Calculations with PBE in SIESTA are used to search 12 films that contain sulfur for a work function of 5.94 eV, within 0.10 eV. One candidate is calculated at a time. Values of the mean nearest-neighbour distance from earlier calculations are available for all candidates and are tabulated below.

| candidate | crystal structure | film | mean nearest-neighbour distance (Å) |
|---|---|---|---|
| Ni3S2(0001) | R32 | 7.0 Å | 2.23 |
| Ru5S2O8(100) | – | 11 Å, S at the surface | 1.99 |
| Rb2PtS2(100) | Immm | 5.5 Å | 2.70 |
| Ir5S2O8(100) | – | 11 Å, S at the surface | 2.01 |
| Ti2SO(010) | Imm2 | 12.2 Å | 2.13 |
| Al4P2TeS2(11-20) | – | 8 Å, Te at the surface | 2.44 |
| AuS(10-10) | – | 10 Å, S at the surface | 2.41 |
| MgHgS2(110) | – | 11 Å, Hg at the surface | 2.63 |
| V2SO3(100) | – | 9 Å, S at the surface | 1.92 |
| KMnS2(001) | C2/c | 12.2 Å | 2.46 |
| Mg2HgPbS4(110) | – | 11 Å, Pb at the surface | 2.64 |
| Pb2SeS(11-20) | R-3m | 6.5 Å | 2.98 |

The selection relies on a trend seen in earlier results for films that contain sulfur: those with a larger mean nearest-neighbour distance mostly have a smaller work function.

Starting with Ni3S2(0001), the calculation yields a work function of 4.99 eV.

To raise the result, the next crystal has a smaller mean nearest-neighbour distance: V2SO3(100), at 1.92 Å. Its calculation gives 5.88 eV.

After two runs, V2SO3(100) is found to meet the target, with 5.88 eV.